r2SCAN calculations in VASP locate the strain along [0001] under uniaxial stress that gives Mo2Se3S (P3m1) a band gap of 0.79 eV, within 0.01 eV. The crystal structures come from an earlier relaxation with PBE+D3(BJ). The setup permits calculations at 0, +1.2, +2.4 and +3.6 % and at no other settings.

A first calculation at 0 % returns 0.59 eV. The first run takes the outermost setting and undershoots the target. With settings available on one side only, +2.4 % comes next and produces 0.73 eV. The linear estimate from the last two runs puts the target near +3.4 %. We run the closest setting, +3.6 %, and get 0.79 eV. That meets the target of 0.79 eV within the tolerance, and the search stops.